Among 15 crystals that contain gallium, I looked for one with a formation energy of -2.09 eV/atom, within 0.09 eV/atom. I calculated the formation energy with PBE+U in VASP 6.6.1, one candidate at a time.

Here are the candidates with their volume per atom, as found in earlier calculations:

```
candidate             volume per atom (Å³)
Ba3GaCoO6 (R-3c)                      14.8
LiGa3Ni2O8 (Cm)                       10.4
Al2GaCoO6 (R3)                         9.1
EuGa2Ge4 (Cmcm)                       22.9
Gd6Ga8Rh7Sn8 (Fm-3m)                  20.0
Ba2GaCoF9 (P2_1)                      15.2
V3GaAg2O8 (C2/m)                      12.1
EuGa3Pd (Cmcm)                        20.5
EuGa2Cu4 (I4/mcm)                     16.6
Eu2Ga3Ir (P6_3/mmc)                   20.9
Ba3GaNiO6 (R-3c)                      15.1
Ga2FeO4 (Imma)                        10.9
Mn2GaFeO5 (P6_3/mmc)                  12.2
Gd3Ga2Ni6 (Im-3m)                     16.3
GaTlFeF6 (P4_2nm)                     15.3
```

The choice of candidates follows earlier results for crystals that contain gallium: there, those whose volume per atom is larger mostly have a formation energy that is higher as well.

I calculated Mn2GaFeO5 first. The result was -1.92 eV/atom. The result was above the target, so the next run was V3GaAg2O8, with its smaller volume per atom of 12.1 Å³. It gave -1.90 eV/atom. With V3GaAg2O8 the value moved away from the target, which the rule of thumb did not predict. The volume per atom is not the whole story, and I continued. Since the result was too high, the next candidate needed a smaller volume per atom. I chose Ga2FeO4, with 10.9 Å³, and got -2.05 eV/atom. Since this result is within the tolerance, I stopped here. This is the crystal the search was for.